We sought, among 13 crystals that contain antimony, a crystal with a density of states near the Fermi level of 0.42 states/eV per atom, within 0.02 states/eV per atom. The density of states near the Fermi level was calculated for one candidate at a time with r2SCAN+D3(BJ) in VASP 6.6.1. All calculations used structures that had been relaxed beforehand with PBE+D3(BJ).

Known values of mean atomic mass for the candidates are collected in the table below.

| candidate | mean atomic mass (u) |
|---|---|
| In2Sb2Te5Se (Cm) | 119.0 |
| B4SbN3 (Pmm2) | 25.9 |
| Al2B2SbN3 (P3m1) | 29.9 |
| Tl2BiSb (P4/mmm) | 184.9 |
| B3SbN4 (Imm2) | 26.3 |
| AuSbPI (Pmc2_1) | 119.2 |
| GaB3SbN3 (Pmm2) | 33.2 |
| SnSb2P2I2 (R3m) | 96.9 |
| GaSbTeSe2 (Cm) | 95.4 |
| Sb2Te3 (C2/c) | 125.3 |
| In2BiSb (P4mm) | 140.1 |
| Sb2Te (P4/nmm) | 123.7 |
| GaBSbN (P-6m2) | 54.1 |

Previous results for crystals that contain antimony show a general tendency for the density of states near the Fermi level to be higher when the mean atomic mass is higher, and candidates were chosen with this in mind.

The calculation for GaSbTeSe2, the first candidate, gives 0.13 states/eV per atom.

The result is under the target, so we moved to Tl2BiSb, a crystal with a higher mean atomic mass (184.9 u). Its value is 0.41 states/eV per atom.

This is the crystal sought, identified after two runs.